For KNi2Se2 (I4/mmm), the biaxial strain in the (001) plane giving a density of 5.243 g/cm³ within 0.007 g/cm³ is located with PET-MAD-S 1.6 calculations in UPET 0.3.1. Runs are restricted to -2, -1, 0, +1 and +2 %, and no other settings can be used.

The first run, at 0 %, gives 5.211 g/cm³. It is known that stretching a crystal usually lowers its density. With the current value too low, -1 % was therefore chosen next, and 5.239 g/cm³ was obtained. This result lies within the tolerance of the target value, so no further runs were made.